## Candidates among crystals that contain molybdenum for a set density

HSE06 calculations in the unnamed plane-wave code are run on 8 crystals that contain molybdenum, one at a time, until one shows a density of 4.897 g/cm³ within 0.300 g/cm³.

The candidates and their known mean atomic masses:

| candidate | mean atomic mass (u) |
|---|---|
| NbRuMo2 (P4/mmm) | 96.5 |
| RuMo2 (I4/mmm) | 97.7 |
| IrMo (Pmma) | 144.1 |
| ZrMoSi (Fmmm) | 71.8 |
| W3MoN4 (P-6m2) | 87.9 |
| ZrTiMoN3 (Imm2) | 46.2 |
| Pd8Mo (I4/mmm) | 105.3 |
| NbAl6Mo (P4/mmm) | 43.8 |

Earlier calculations on crystals that contain molybdenum show mean atomic masses and densities rising mostly together: a higher mean atomic mass tends to come with a higher density. The search relies on this.

The search starts with W3MoN4, which yields 14.597 g/cm³.

The value is too high. Moving to a lower mean atomic mass, we take ZrTiMoN3, whose mean atomic mass is 46.2 u, and obtain 7.424 g/cm³.

The result lies above the target. A crystal with a lower mean atomic mass comes next, NbAl6Mo (43.8 u), and gives 4.772 g/cm³.

The result meets the target, so this crystal ends the search.